Target minimum direct gap among crystals of space group Ama2

Goal: a minimum direct gap of 4.1 eV ± 0.1 eV among 8 crystals of space group Ama2. Candidates are calculated one by one (HSE06@PBE, GPAW 26.7.0). Before these calculations, the structures were relaxed using PBEsol. The table gives the known mean atomic mass for every candidate.

```
candidate  mean atomic mass (u)
SrTaNO2                    62.9
Ga2PbO4                    58.7
Ga2SnO4                    46.0
SiGe                       50.4
ZnGa2Se4                   74.4
SiO2                       20.0
Sr2SnS4                    60.3
In2PbO4                    71.5
```

For crystals of space group Ama2, earlier results link a higher mean atomic mass mostly to a smaller minimum direct gap. The next candidate is picked accordingly.

First: ZnGa2Se4, giving 1.7 eV.

Too low. Next is SiGe, whose mean atomic mass is lower (50.4 u). Result: 1.0 eV.

Against the rule of thumb, SiGe lands further from the target. Mean atomic mass alone does not decide, and the search goes on. Since the value is too low, we look for a lower mean atomic mass. SiO2, at 20.0 u, gives 7.5 eV.

Too high, hence Ga2SnO4, with mean atomic mass 46.0 u, which is higher. It gives 4.1 eV.

This crystal is therefore the answer, found after four runs.